# Finding the number of layers that gives WTeSe (P-3m1) a chosen band gap

For WTeSe (P-3m1), the band gap depends on number of layers. Which value gives 0.76 eV, within 0.04 eV? PBE+D3(BJ) calculations in GPAW 26.7.0 decide. Each run must use one of the listed settings. These are 1, 2, 3 and 4 layers.

The first run, at 3 layers, gives 0.65 eV.

That is too low. One run does not show which way to go. So a second run follows at 4 layers. It gives 0.62 eV.

This step made things worse. A run on the other side, at 2 layers, gives 0.78 eV.

That is close enough to 0.76 eV. The search stops after three runs.

For reference, every run is listed below in sequence.

```
layers  band gap (eV)
3                0.65
4                0.62
2                0.78
```